The target is a minimum direct gap of 1.349 eV ± 0.020 eV for Sc4InN5 (R-3m). The required biaxial strain in the (0001) plane is found from LDA runs in CP2K 2026.2. The accessible settings are restricted to -2, -1, 0, +1 and +2 %.

Starting at −1 % gives 1.183 eV. This is too low, and one run does not show the direction, so a second run follows at +1 %. It gives 1.349 eV. This satisfies the tolerance, and the search is complete after two runs.